Which of 13 crystals that contain zinc has a density of 6.155 g/cm³, within 0.100 g/cm³? We calculate the density for one candidate at a time with CHGNet 0.3.0 in the chgnet package. Below we list the mean atomic mass, which is already available for all candidates.

| candidate | structure | mean atomic mass (u) |
|---|---|---|
| Mg5Zn2O7 | R-3m | 26 |
| MgZn4CdO6 | P3m1 | 41 |
| MgZnO2 | P4/mmm | 30 |
| MgZn3O4 | Cm | 36 |
| InGaZnO4 | R3m | 45 |
| Zn3WPb3Sb2O14 | P321 | 64 |
| Zn2P2O7 | C2/m | 28 |
| Zn2Cd3Hg2Te7 | R3m | 126 |
| HgZnTe2 | R-3m | 130 |
| ZnCO3 | R-3c | 25 |
| MgZn4S5 | R3m | 45 |
| ZnCdHgS3 | P3m1 | 79 |
| MgZnCd2O4 | R3m | 47 |

The choice is guided by earlier results for crystals that contain zinc: those whose mean atomic mass is higher mostly have a density that is higher. First up is HgZnTe2, which gives 8.060 g/cm³. Since the result is above the target, the next candidate should have a lower mean atomic mass. We pick ZnCdHgS3 (79 u), which gives 5.382 g/cm³. The value falls short, so we move to Zn2Cd3Hg2Te7, with a higher mean atomic mass of 126 u, and obtain 6.066 g/cm³. That makes it the crystal the search was after, and it ends after three runs.